**Screening crystals of four elements for a given effective hole mass**

This section searches 10 crystals of four elements for a crystal with an effective hole mass of 0.5 mₑ, allowing a deviation of 0.1 mₑ. Calculations with PBE in CP2K are carried out for one candidate after another.

Earlier calculations give the minimum direct gap of each candidate, as listed in the following table.

```
candidate           minimum direct gap (eV)
SnPb2Te2Se (Imm2)                      0.77
YScAl2O6 (P2_1/c)                      3.28
LaScTa2O8 (C2)                         3.74
Ba3Zr2SnO9 (P-3m1)                     4.02
SrTi2PbO6 (Amm2)                       2.62
YSc2Al3O9 (Cmmm)                       2.00
YTaSi2O8 (I-4m2)                       3.49
AlGa2AsP2 (I-4m2)                      1.22
Al2InSbP2 (P3m1)                       0.38
MgZnCd2S4 (P3m1)                       1.46
```

Earlier results for crystals of four elements show that those with a larger minimum direct gap mostly have a larger effective hole mass. This guides the choice of candidates. Starting with LaScTa2O8, the search obtains an effective hole mass of 2.4 mₑ. This is too high, so the next candidate should have a smaller minimum direct gap: SnPb2Te2Se, with 0.77 eV. It gives 0.2 mₑ. A linear estimate from the last two results suggests a minimum direct gap of roughly 1.18 eV. The closest remaining candidate is AlGa2AsP2 (1.22 eV), which yields 0.2 mₑ. This is too low, so the next candidate should have a larger minimum direct gap: MgZnCd2S4, with 1.46 eV. It gives 0.4 mₑ. This is close enough to the target of 0.5 mₑ, and the search among the crystals ends here.